I searched 14 elemental crystals for a minimum direct gap of 2.06 eV, allowing 0.30 eV either way, calculating one candidate at a time with rev-vdW-DF2 in VASP. Here are the candidates with their mean nearest-neighbour distance, as found in earlier calculations:

```
candidate  structure  mean nearest-neighbour distance (Å)
H               Cmmm                                0.750
S             P3_221                                2.082
O               Cmcm                                1.232
Si           diamond                                2.362
Se            P2_1/c                                2.377
Si          P6_3/mmc                                2.357
S             C222_1                                1.970
N           P4_2/mnm                                1.111
O             P3_221                                1.447
Ge          P4_32_12                                2.528
Se            C222_1                                2.306
Se               R-3                                2.445
H               Cmce                                0.751
N               Pa-3                                1.111
```

In my earlier results for elemental crystals, those with a larger mean nearest-neighbour distance mostly have a smaller minimum direct gap. I used this to guide the choice, but only within elemental crystals.

I calculated Si (P6_3/mmc) first. The result was 1.04 eV. The value lies below the target, so I went on to S (P3_221), whose mean nearest-neighbour distance is smaller (2.082 Å). It gave 1.92 eV. That matches the target of 2.06 eV within the tolerance, which makes this crystal the one sought. The search took two runs.